**Search over biaxial strain in the (001) plane for a target density in Ca2Mg2ScHfGe4 (Amm2)**

For Ca2Mg2ScHfGe4 (Amm2), we searched for the biaxial strain in the (001) plane at which the density equals 5.000 g/cm³ to within 0.010 g/cm³, using PET-MAD-S 1.6 as implemented in UPET. The setting can take only the values -1.6, -0.8, 0, +0.8 and +1.6 %, and no other values were available for the calculations.

Starting at 0 %, we obtain 5.083 g/cm³. Our value is too high. We know that stretching a crystal usually lowers its density, so the next setting to try is +0.8 %, and it yields 5.022 g/cm³. The last step helped but was not large enough. A run further on, at +1.6 %, gives 4.962 g/cm³. Settings +0.8 % and +1.6 % are adjacent, and their results enclose the target of 5.000 g/cm³. Neither is close enough, however. The best available choice is +0.8 %, which gives 5.022 g/cm³. Drawing a straight line between the two results, one would expect the target near +1.09 %.